At which biaxial strain in the (010) plane the mean nearest-neighbour distance of AlIn2As3 (Cc) reaches 2.505 Å, within 0.002 Å, is determined below by a series of PBEsol calculations in VASP. The available runs are restricted to the settings -2, -1, 0, +1 and +2 %.

The first run, at 0 %, gives 2.517 Å. The last value was too high. Because stretching a crystal usually moves its atoms apart, the search continued at −2 %, where the value is 2.492 Å.

The last two results, joined by a straight line, reach the target at roughly −1.0 %. At −1 %, the nearest available setting, the result is 2.505 Å. With this result the target of 2.505 Å is met within the tolerance, and the search ends.